### Finding the biaxial strain in the (001) plane at which Hf2CoNi3Si4 (C222) reaches a target mean nearest-neighbour distance

At what biaxial strain in the (001) plane does Hf2CoNi3Si4 (C222) reach a mean nearest-neighbour distance of 2.3704 Å, within 0.0010 Å? Calculations with SevenNet-0 in SevenNet can answer that, as follows. Of all the settings one might want, only -1.5, -0.75, 0, +0.75 and +1.5 % can actually be computed.

The first calculation is at 0 % and yields 2.3779 Å. Here it helps to recall that stretching a crystal usually moves its atoms apart. The value is currently too high, so the next run uses -1.5 % and gives 2.3616 Å.

A linear estimate based on the last two runs suggests -0.69 %. The closest setting is -0.75 %, and the calculation there gives 2.3698 Å. That is within tolerance of the target, so the search stops here.

For reference, the table below lists every run from above in the order they were run.

| strain (%) | mean nearest-neighbour distance (Å) |
|---|---|
| 0 | 2.3779 |
| -1.5 | 2.3616 |
| -0.75 | 2.3698 |